At which share of Zr replaced by Ti does the lattice parameter a of ZrHfS4 (P-3m1) come to 3.492 Å, within 0.006 Å? We settle this by calculations with MACE-MPA-0+D3(BJ) in MACE. Calculations are available only at the following settings: 0, 25, 50, 75 and 100 %.

At 50 %, the first run gives 3.555 Å.

This is too high, and from one run alone we cannot tell which way to go. A second run at 0 % gives 3.615 Å.

Going in the opposite direction, to 75 %, gives 3.523 Å, since the last step had led away from the target.

Continuing in the same direction to 100 % gives 3.492 Å, as the previous step had not gone far enough.

With that, the target is met within the tolerance, and the search ends.